At which biaxial strain in the (001) plane does the in-plane stress of HfTiO4 (C2) come to -2.846 GPa, within 0.400 GPa? Calculations with optB88-vdW, carried out in SIESTA 5.4.2, are used to answer this. Calculations can be carried out only at the following settings: -2, -1, +1 and +2 %.

Starting at -2 %, the calculation gives -3.991 GPa. The current value is too low. It is known that more stretching needs more tensile stress, so the search continues with +1 %, which yields 2.240 GPa. A linear estimate from the last two results places the target at about -1.4 %. The closest setting available, -1 %, gives -2.074 GPa. The search ends without a setting that reaches -2.846 GPa within the tolerance. Between the neighbouring settings -2 % and -1 % the target is crossed, but neither result is close enough. Of the two, -1 % comes closest with -2.074 GPa. Interpolating linearly gives about -1.4 %.